**Finding a crystal with a given density among crystals of three elements**

This section identifies which of 9 crystals of three elements has a density of 6.3 g/cm³, within 0.2 g/cm³. We calculated candidates one by one with PBE in VASP 6.6.1.

The known mean atomic mass of every candidate is listed below.

| candidate | structure | mean atomic mass (u) |
|---|---|---|
| CoAg2Sb | Heusler | 99.1 |
| Si3Ge2Sn3 | R3m | 73.2 |
| TaNbP2 | Cm | 84.0 |
| Ti3WSi4 | Pmm2 | 55.0 |
| Mn2Fe2N | Cmmm | 47.1 |
| MgNi3C | Pm-3m | 42.5 |
| MgSb2O6 | P4_2/mnm | 40.4 |
| CrAl2B6 | R-3m | 19.0 |
| Fe3Co3Pt2 | P-4m2 | 91.8 |

Earlier results for crystals of three elements show that those with a higher mean atomic mass mostly have a higher density. We used this to guide the choice.

The first candidate is MgSb2O6. Its density is 5.8 g/cm³. The result falls short of the target. Mn2Fe2N, with its higher mean atomic mass of 47.1 u, gives 7.3 g/cm³. A straight line through the last two results points to a mean atomic mass near 42.6 u. The nearest candidate left is MgNi3C (42.5 u), and it gives 6.3 g/cm³. This crystal meets the target of 6.3 g/cm³, and the search ends.